We search 12 crystals of three elements for a minimum direct gap of 1.1 eV, allowing 0.2 eV. The minimum direct gap of each candidate is computed separately with PBE0 in the unnamed code. Structures used here come from earlier relaxations with PBE.

We start from the mean atomic mass of each candidate, already available and shown below.

\begin{tabular}{lrr}
\hline
candidate & structure & mean atomic mass (u) \\
\hline
Zr3HfS8 & P-4m2 & 59 \\
ScAl3N4 & Pm-3m & 23 \\
SiGeO4 & Cmmm & 27 \\
ZrSiO4 & Cmmm & 31 \\
ZrGeN2 & R-3m & 48 \\
Ga5As2P3 & R3m & 59 \\
Hf5GeN8 & Pm & 77 \\
HfGeN2 & R-3m & 70 \\
Mg2CdO3 & P-3m1 & 35 \\
Ga3SbAs2 & I-4m2 & 80 \\
K3Na2Br5 & I4/mmm & 56 \\
LaSc3N4 & Cmmm & 41 \\
\hline
\end{tabular}

For crystals of three elements, earlier results link a higher mean atomic mass to a smaller minimum direct gap in most cases. Candidates are picked with this in mind.

1. The first result, for ScAl3N4, is 4.2 eV.
2. The result exceeds the target. We move to a higher mean atomic mass and take Zr3HfS8 (59 u), which yields 2.3 eV.
3. This is too high, so the next candidate has a higher mean atomic mass: Hf5GeN8, with 77 u. It gives 3.1 eV.
4. Against the rule of thumb, Hf5GeN8 took the value further from the target. The mean atomic mass alone does not decide the outcome, and we go on. To bring the value down, the next candidate has a higher mean atomic mass. This is Ga3SbAs2 at 80 u, giving 1.2 eV.

Ga3SbAs2 meets the target with 1.2 eV, after four runs.